Which of these 8 crystals that contain aluminium has a minimum direct gap of 0.545 eV, within 0.100 eV? I calculate the minimum direct gap one candidate at a time, with PBEsol in VASP 6.6.1.

Each candidate's mean nearest-neighbour distance, taken from earlier calculations, is shown below.

| candidate | structure | mean nearest-neighbour distance (Å) |
|---|---|---|
| LaYAl2O6 | Fm-3m | 2.0176 |
| Zr2Al2O7 | C2/m | 1.8157 |
| La3AlO6 | P3m1 | 2.2394 |
| AlGa3Sb4 | R3m | 2.6504 |
| Al4Bi2SbP | Pmm2 | 2.6030 |
| Al2GaSbAs2 | Imm2 | 2.4873 |
| YAl2Ga4InN8 | Pm | 1.9440 |
| Al2GeO5 | Pnma | 1.7588 |

Previous results for crystals that contain aluminium link mean nearest-neighbour distance and minimum direct gap. Those with a larger mean nearest-neighbour distance mostly have a smaller minimum direct gap, and I choose on that basis.

The first calculation, for AlGa3Sb4, gives 0.169 eV. Below target. The next choice is Al4Bi2SbP, with a smaller mean nearest-neighbour distance of 2.6030 Å, giving 0.217 eV. That is below the target. Next is Al2GaSbAs2, with a smaller mean nearest-neighbour distance of 2.4873 Å. Result: 1.037 eV. I made three runs in total and found nothing. Judging by those results and the search rule, the wanted mean nearest-neighbour distance lies between 2.4873 Å and 2.6030 Å. I have no untried candidate there. The closest I got was 0.217 eV, for Al4Bi2SbP.